**Screening of crystals that contain germanium by median optical transition energy**

Search over 8 crystals that contain germanium. Target median optical transition energy: 7.1 eV within 0.4 eV. Each candidate is a separate mBJ calculation in VASP. The input structures had been relaxed with HSE06 first. The minimum direct gap of each candidate is known from earlier calculations. The table below lists them.

```
candidate                  minimum direct gap (eV)
SiGeO4 (I-4)                                   7.8
GeCO4 (I-4)                                    8.0
Sc2Ge2O7 (C2/m)                                5.9
GeSnO3 (cubic perovskite)                      3.2
GeSiO3 (cubic perovskite)                      3.3
TiGeO3 (cubic perovskite)                      2.7
ZrGeO3 (cubic perovskite)                      2.6
HfGeO3 (cubic perovskite)                      2.6
```

Known trend for crystals that contain germanium: minimum direct gap and median optical transition energy mostly rise together. The choice of candidates follows this.

1. Starting candidate: TiGeO3, with 5.6 eV.
2. The value is too low, so the search moves to a larger minimum direct gap. GeSiO3 has 3.3 eV, and its result is 7.1 eV.

This is the crystal the search was for. The search ends.